## Search among crystals that contain ruthenium for a specified formation energy

The task is to find, among 9 crystals that contain ruthenium, one whose formation energy equals −2.569 eV/atom within 0.090 eV/atom. Each candidate is calculated in turn with the unnamed plane-wave code at the LDA level.

For each candidate, the volume per atom from earlier calculations is given in the table below.

| candidate | structure | volume per atom (Å³) |
|---|---|---|
| TiV2RuO8 | Imm2 | 9.722 |
| Sr2RuPbO6 | P4/mmm | 13.251 |
| BaRu2PbO6 | Imm2 | 12.015 |
| La2CoRuO6 | Fm-3m | 11.260 |
| Co3RuSi8 | Pm-3m | 12.809 |
| BaSrRu2O6 | Imm2 | 11.892 |
| Pd2Ru2SiGe | P-6m2 | 13.419 |
| NiRuSi | half-Heusler | 13.215 |
| Ni4PtRuSi6 | I-42m | 13.056 |

Earlier results for crystals that contain ruthenium show that a larger volume per atom mostly goes with a higher formation energy. This is used to guide the choice of candidates.

For Pd2Ru2SiGe, the first candidate, a formation energy of −0.213 eV/atom is calculated. The value exceeds the target. Next, La2CoRuO6 is chosen for its smaller volume per atom (11.260 Å³), and −2.442 eV/atom is obtained. Since the result is too high, a smaller volume per atom is required. The candidate TiV2RuO8 (9.722 Å³) gives −2.554 eV/atom. This is the crystal that was sought, and the search ends after three runs.